We search 11 films with (010) faces that contain oxygen for an electron affinity of 2.80 eV, within 0.10 eV, calculating one candidate at a time with PBE in GPAW. Here is the band gap for each candidate, taken from earlier calculations.

```
candidate,crystal structure,film,band gap (eV)
YTaO4(010),C2/c,5.5 Å,4.1
ZrWN2O2(010),Pc,5.1 Å,2.2
ZrHfSO3(010),–,"10 Å, S at the surface",2.4
MgZn3O4(010),Cm,8.2 Å,1.7
SnO2(010),Pbcn,8.7 Å,1.0
TiSiO4(010),Cmmm,9.6 Å,0.6
BiSbO4(010),Cmmm,7.4 Å,1.6
SiGeO4(010),Cmmm,6.2 Å,2.3
HfSn3O8(010),Cmmm,6.9 Å,1.7
MgZn2O3(010),Imm2,14.7 Å,1.6
TeO2(010),P2_12_12_1,5.1 Å,3.1
```

We lean on a trend from earlier results. In films with (010) faces that contain oxygen, the ones with a larger band gap mostly show a smaller electron affinity, and that tells us where to look.

The first candidate is MgZn3O4(010), which gives 4.20 eV. That is too high, so we pick a crystal with a larger band gap: TeO2(010), at 3.1 eV, which gives 2.80 eV. Here we find it: this is the crystal we are after.